# Which of the crystals that contain platinum has the wanted maximum zone-centre phonon frequency without LO shift?

Which of 10 crystals that contain platinum has a maximum zone-centre phonon frequency without LO shift of 839.33 cm⁻¹, within 20.00 cm⁻¹? We calculate the maximum zone-centre phonon frequency without LO shift for one candidate at a time with PET-MAD-S 1.6 in UPET 0.3.1. Before starting, we gather the mean nearest-neighbour distances of the candidates from earlier calculations, as shown in the table below.

| candidate | mean nearest-neighbour distance (Å) |
|---|---|
| NaPdPtSb (P3m1) | 2.71 |
| PtRh (R-3m) | 2.73 |
| MgPt3N3F3 (Pm) | 1.91 |
| Na7Pt4Sb (R3) | 2.74 |
| CuPt (R-3m) | 2.64 |
| Zn4PtTe4Se (P4mm) | 2.63 |
| Ti2PtMoSi4 (Pm) | 2.47 |
| TiPtMo2 (P4_2/mmc) | 2.55 |
| Rb4TiPtF12 (P-3m1) | 2.14 |
| PtIrW2 (Pmm2) | 2.74 |

To choose the next candidate, we rely on a trend seen in earlier results for crystals that contain platinum: a larger mean nearest-neighbour distance mostly comes with a lower maximum zone-centre phonon frequency without LO shift.

Starting with TiPtMo2, we get 370.70 cm⁻¹. The result is below the target, so we pick a crystal with a smaller mean nearest-neighbour distance. MgPt3N3F3, at 1.91 Å, gives 837.15 cm⁻¹. This is the crystal we were looking for, and the search ends here.